### Screening crystals that contain magnesium for a target minimum direct gap

Target: a minimum direct gap of 0.86 eV, within 0.10 eV, among 11 crystals that contain magnesium. Candidates are run one by one with PBE in CP2K.

For each candidate, the volume per atom from earlier calculations is as follows.

| candidate | volume per atom (Å³) |
|---|---|
| MgPbC2N4 (C2/m) | 14.37 |
| MgZn3O4 (Cm) | 12.44 |
| NaMgSb (P4/nmm) | 28.42 |
| MgCdS2 (R-3m) | 19.75 |
| Mg4HfN4 (P-43m) | 13.44 |
| MgSc2O4 (I4/mmm) | 11.23 |
| Mg2ZrHfO6 (P4/mmm) | 13.65 |
| BaSr2MgSi2O8 (P-3m1) | 13.74 |
| MgZrO3 (R3c) | 11.95 |
| MgZnSiSnO6 (R3) | 10.77 |
| MgTiO3 (R-3) | 10.65 |

Guide for crystals that contain magnesium, from earlier results: a larger volume per atom mostly comes with a smaller minimum direct gap.

The search starts with MgSc2O4, which gives 3.18 eV.

The result exceeds the target, so the search moves to a larger volume per atom: MgCdS2 (19.75 Å³) yields 1.46 eV.

Too high. Next comes NaMgSb, with a larger volume per atom of 28.42 Å³, giving 0.93 eV.

That matches the target of 0.86 eV, so this is the crystal sought. The search ends after three runs.